Finding a crystal with a given density of states near the Fermi level among crystals that contain hafnium

One candidate at a time, the density of states near the Fermi level is calculated with PBE in GPAW until one of 11 crystals that contain hafnium gives 0.663 states/eV per atom within 0.020 states/eV per atom. Known volume per atom per candidate, taken from previous calculations:

| candidate | structure | volume per atom (Å³) |
|---|---|---|
| HfTi3N4 | Pm-3m | 10.277 |
| HfTi2CN2 | P3m1 | 10.611 |
| Hf2TiC2N | P-3m1 | 11.614 |
| HfNbSi | P3m1 | 19.199 |
| HfTiSiGe | Pmm2 | 17.055 |
| HfTi2MoN4 | P3m1 | 10.270 |
| HfS | rock salt | 17.263 |
| HfSi3Ge2C2 | Cmm2 | 16.468 |
| HfTiC2 | Pmmn | 11.473 |
| Cs2BaHfS4 | P-3m1 | 31.139 |
| HfTiSiC | R3m | 14.484 |

For crystals that contain hafnium, volume per atom and density of states near the Fermi level have mostly risen together in earlier results: a larger volume per atom, a higher density of states near the Fermi level. Candidates are picked accordingly. First candidate: HfTiC2, with a density of states near the Fermi level of 0.148 states/eV per atom. A larger volume per atom should raise the result. Candidate Cs2BaHfS4 (31.139 Å³) gives 0.831 states/eV per atom. The result is too high. The next candidate is HfNbSi, with a smaller volume per atom of 19.199 Å³. It gives 0.652 states/eV per atom. The target was 0.663 states/eV per atom, and this crystal meets it. Search stopped after three runs.